# Finding a target minimum direct gap among crystals of space group R3m

Which of these 8 crystals of space group R3m reaches a minimum direct gap of 2.856 eV within 0.090 eV? Running them in turn with HSE06@PBE in GPAW. Structures were relaxed beforehand with a different method, PBEsol. Mean atomic mass is already known for every candidate. Listed below.

\begin{tabular}{lr}
\hline
candidate & mean atomic mass (u) \\
\hline
RbLiTa2O6 & 55.03 \\
SiC3 & 16.03 \\
Al2AsP & 39.96 \\
AlAgPt3O8 & 65.24 \\
SnPbTeSe & 133.12 \\
Mg2SeS & 39.91 \\
Ca3LaTa3O12 & 52.31 \\
MgZnTe2 & 86.22 \\
\hline
\end{tabular}

Among crystals of space group R3m, earlier results link a higher mean atomic mass to a smaller minimum direct gap in most cases. The choice follows this.

First candidate: Al2AsP. Minimum direct gap: 2.997 eV. Too high. Next comes Ca3LaTa3O12, whose mean atomic mass is higher at 52.31 u. Its result is 4.915 eV. Ca3LaTa3O12 breaks the trend. Cannot rely on mean atomic mass alone. Search goes on. Over target, so higher mean atomic mass next. Candidate MgZnTe2, mean atomic mass 86.22 u. Result: 2.195 eV. Linear estimate for mean atomic mass: 77.98 u. AlAgPt3O8 is closest among those left, with 65.24 u. Value 2.797 eV. This crystal is the one we wanted. Search done after four runs.